# Search over strain along the line at right angles to a shortest lattice vector under uniaxial stress for a wanted electron affinity of GeSnBi4Te8 (single layer)

The strain along the line at right angles to a shortest lattice vector under uniaxial stress at which the electron affinity of GeSnBi4Te8 (single layer) reaches 4.575 eV, within 0.010 eV, was determined by calculations with rev-vdW-DF2 in CP2K. All structures used here had first been relaxed with PBE. The settings at which runs are possible are limited to 0, +0.75, +1.5 and +3 %.

The first run, at +0.75 %, gave 4.418 eV. Too low a value was obtained, and one run does not show which way to go. A second run at 0 % gave 4.376 eV. A linear estimate from the last two runs puts the target at about +3.55 %, so the nearest setting available, +3 %, was used next. It gave 4.575 eV. With this result the target of 4.575 eV is reached within the tolerance, and the search was ended after three runs.